Which of 8 crystals that contain silicon has a minimum direct gap of 5.135 eV, within 0.200 eV? The minimum direct gap is calculated for one candidate at a time with revTPSS in VASP 6.6.1. The calculations start from structures that were relaxed earlier with r2SCAN. The mean atomic mass of each candidate is already known and is listed below.

| candidate | mean atomic mass (u) |
|---|---|
| Si2GePbO8 (P3m1) | 38.7 |
| Hg2SiH2O5 (Imm2) | 51.1 |
| Zn2SiH2O5 (Imm2) | 24.1 |
| Cd3SiGe2N6 (C2/m) | 49.6 |
| LiSi2N3 (Cmc2_1) | 17.5 |
| SiGeO4 (I4_1md) | 27.5 |
| SnSiO4 (P2) | 35.1 |
| SiGe5N8 (Pm) | 35.9 |

The choice of candidates is guided by earlier results for crystals that contain silicon: there, a higher mean atomic mass mostly comes with a smaller minimum direct gap.

Starting with SiGe5N8, the calculated minimum direct gap is 2.634 eV.

Because the value is too low, the search turns to LiSi2N3, which has a lower mean atomic mass (17.5 u). The calculation gives 5.715 eV.

The last two results, joined by a straight line, meet the target at a mean atomic mass of about 21.0 u. Of the remaining crystals, Zn2SiH2O5 (24.1 u) is closest. It gives 3.631 eV.

The search ends here without a match. Judging by the results so far and the rule that guided the search, the wanted crystal should have a mean atomic mass between 17.5 u and 24.1 u, yet none of the untried candidates falls in that range. The closest result came from LiSi2N3, at 5.715 eV.